We are given 10 crystals that contain oxygen. We look for one whose minimum direct gap equals 6.339 eV to within 0.100 eV. Each candidate is calculated separately with DD-RSH-CAM in VASP 6.6.1. The crystal structures were relaxed beforehand with HSE06.

The table below gives the known mean atomic mass of every candidate.

```
candidate,structure,mean atomic mass (u)
Ba2TaBiO6,C2/m,76.06
Li8GeSnO8,Amm2,20.83
BaPb3O4,I4mm,102.87
Ca2GeO4,I4/mmm,30.97
Ca2ZrO4,I4/mmm,33.63
Ca2SnO4,I4/mmm,37.55
SrCu2O2,I4_1/amd,49.34
V2Zn2O7,C2/m,31.33
TiSiO4,I-4m2,23.32
Ca2PbO4,I4/mmm,50.19
```

Earlier results give us a guide for crystals that contain oxygen. In them, the mean atomic mass and the minimum direct gap mostly move in opposite directions. So a higher mean atomic mass points to a smaller minimum direct gap.

First we take Ca2PbO4. Its minimum direct gap is 4.396 eV. Too low. Next comes Li8GeSnO8, with a lower mean atomic mass of 20.83 u. It yields 7.227 eV. From the last two points, a straight line predicts a mean atomic mass of roughly 30.04 u. The nearest remaining crystal is Ca2GeO4, with 30.97 u. It yields 7.132 eV. We are above the target. We therefore move to a higher mean atomic mass. The candidate Ca2SnO4 has 37.55 u and gives 6.366 eV. This lies within the tolerance. The search therefore stops at this crystal.